To find the biaxial strain in the (001) plane at which TaN (I4_1md) had an in-plane stress of -7.45 GPa, within 1.00 GPa, a series of SevenNet-0+D3(BJ) calculations was run in SevenNet 0.13.0. Only the settings -2, -1, +1 and +2 % were available for the runs.

The first run, at +2 %, gave 12.76 GPa. The result up to this point had been too high. As more stretching needs more tensile stress, -1 % lay on the side that should correct this, and it gave -7.00 GPa. This was within the tolerance, and the search ended there.